Finding a crystal of the required band gap among crystals of space group Cmc2_1 that contain nitrogen

Which of these 12 crystals of space group Cmc2_1 that contain nitrogen comes to a band gap of 3.3 eV within 0.1 eV? Candidates are taken one at a time, with PBE calculations in the unnamed code. For each candidate, the volume per atom from previous calculations is listed below.

```
candidate  volume per atom (Å³)
AlIn2N3                      14
Ga2InN3                      13
ScAl2N3                      12
Al2GaN3                      11
MgGe2N3                      13
Al3BN2                       12
Si3N2                        14
CaGe2N3                      14
Y2AlN3                       15
Al2InN3                      12
ScAl3N4                      12
ScGa2N3                      13
```

Among crystals of space group Cmc2_1 that contain nitrogen, a larger volume per atom has mostly gone with a smaller band gap in earlier results. The search uses this as a guide.

A first run on Si3N2 returns a band gap of 1.2 eV. Since that is too low, Al3BN2 is run next for its smaller volume per atom (12 Å³). It gives 0.2 eV. Al3BN2 went the wrong way, contrary to the rule of thumb. Clearly volume per atom does not settle the matter on its own, and we carry on. As the result is below the target, the next candidate should have a smaller volume per atom. Al2GaN3, at 11 Å³, comes out at 3.2 eV. This is the crystal we were looking for, so the search stops here.